The question is which of 10 point defects in crystals that contain sulfur has a maximum gap near the Fermi level of 1.5 eV, within 0.1 eV. The maximum gap near the Fermi level is calculated for one candidate at a time, with PBE+D3(BJ) in CP2K.

The change in volume per atom of every candidate is known from earlier calculations. It is shown below.

| candidate | crystal structure | defect | change in volume (%) |
|---|---|---|---|
| In2SeS | P-6m2 | 25% Cd | 0.62 |
| Zn5CdS6 | R3m | 20% Al | 1.75 |
| Zn6SeS5 | P3m1 | Al-doped, cell of 36 atoms | 1.42 |
| SnS2 | P6_3mc | 25% Cl | 6.19 |
| Sn3SeS5 | P3m1 | Br-doped, cell of 36 atoms | 1.39 |
| CaLi2GeSO3 | Cm | Sb-doped, cell of 32 atoms | 3.36 |
| BiSb3Te5S | R3m | As-doped, cell of 40 atoms | -1.39 |
| Zn4Se3S | Cm | 16.7% As | -0.20 |
| Cu10Hg2Sb4S13 | I-42m | Zn-doped, cell of 29 atoms | 0.99 |
| NaS | Cmcm | 25% Ca, +1.5% biaxial strain in the (11-20) plane | -2.74 |

Within point defects in crystals that contain sulfur, crystals with a larger change in volume per atom mostly show a larger maximum gap near the Fermi level. This comes from earlier results. It guides which candidate we try.

1. First, Zn-doped Cu10Hg2Sb4S13 is calculated. Its maximum gap near the Fermi level is 0.3 eV.
2. The value is too low. We therefore choose a crystal with a larger change in volume per atom. That crystal is Sb-doped CaLi2GeSO3, with 3.36 %. It gives 1.7 eV.
3. The result is too high. The search moves to a smaller change in volume per atom. The next candidate is Zn5CdS6 with 20% Al, at 1.75 %. It yields 1.5 eV.

This is within the tolerance of the target. This crystal is the one we were looking for.